My goal was to find, among 10 crystals that contain germanium, one whose minimum direct gap comes to 1.83 eV within 0.09 eV. I ran PBE calculations in GPAW 26.7.0 for one candidate at a time.

For each candidate, the volume per atom is known from calculations done before:

```
candidate       structure  volume per atom (Å³)
SiGeSn2O8              Pm                  10.7
Mg2Ge        antifluorite                  22.1
SiGePbO6               P2                  18.2
HfSi5Ge6               C2                  23.4
SiGe3O8              C2/m                   9.3
Ge2SiN4             I-42d                  11.1
Si5Ge                Pmma                  21.0
Li4SiGeSe6             Cm                  24.1
HfSi2GeN4O2            P1                  14.1
RbAgGeF6             P3m1                  17.1
```

From what we already know about crystals that contain germanium, a smaller minimum direct gap usually comes with a larger volume per atom. That guided the next pick.

The first crystal I calculated was Ge2SiN4, which gave 2.47 eV.

The result exceeded the target, and a candidate with a larger volume per atom was chosen, HfSi2GeN4O2 at 14.1 Å³. This gave 3.76 eV.

HfSi2GeN4O2 moved the result away from the target despite its volume per atom, which shows that volume per atom isn't the whole story. The search went on from there. To bring the value down, a crystal with a larger volume per atom is chosen: Li4SiGeSe6, at 24.1 Å³. It gives 1.78 eV.

Li4SiGeSe6 comes out at 1.78 eV, so the search ended there, after three runs in all.